The task is to pick out, from 14 crystals of space group P6_3mc, one that has a transverse speed of sound of 1.49 km/s within 0.10 km/s. We calculate the transverse speed of sound for a single candidate at a time with PET-OMat-S, run in UPET. Earlier calculations have already provided the mean nearest-neighbour distance for every candidate, as shown in the table below.

```json
[
  {"candidate": "CaAuSb", "mean nearest-neighbour distance (Å)": 2.90},
  {"candidate": "LiMgSb", "mean nearest-neighbour distance (Å)": 2.86},
  {"candidate": "ZrSiC2", "mean nearest-neighbour distance (Å)": 1.97},
  {"candidate": "Ga4SbP3", "mean nearest-neighbour distance (Å)": 2.43},
  {"candidate": "Ga2InAs3", "mean nearest-neighbour distance (Å)": 2.52},
  {"candidate": "Ge3Pb", "mean nearest-neighbour distance (Å)": 2.57},
  {"candidate": "Si2GeC3", "mean nearest-neighbour distance (Å)": 1.90},
  {"candidate": "Ga4SbAs3", "mean nearest-neighbour distance (Å)": 2.52},
  {"candidate": "Si2PbC3", "mean nearest-neighbour distance (Å)": 1.94},
  {"candidate": "HfCrAlC", "mean nearest-neighbour distance (Å)": 2.24},
  {"candidate": "AlGaInN3", "mean nearest-neighbour distance (Å)": 1.96},
  {"candidate": "HgZnTe2", "mean nearest-neighbour distance (Å)": 2.73},
  {"candidate": "Ti2AlMoC2", "mean nearest-neighbour distance (Å)": 2.22},
  {"candidate": "VSbC2", "mean nearest-neighbour distance (Å)": 2.03}
]
```

Earlier work on crystals of space group P6_3mc shows a trend that helps here, since a larger mean nearest-neighbour distance tends to come with a lower transverse speed of sound. Following this trend, we can pick the next candidate more sensibly.

For Ga2InAs3, the first candidate, the result is 2.48 km/s.

This is too high, so we next try a crystal with a larger mean nearest-neighbour distance: HgZnTe2, whose mean nearest-neighbour distance is 2.73 Å. It gives 1.56 km/s.

With this result we have found the crystal we were after, and no further calculations are needed. In total, the search for 1.49 km/s took two runs.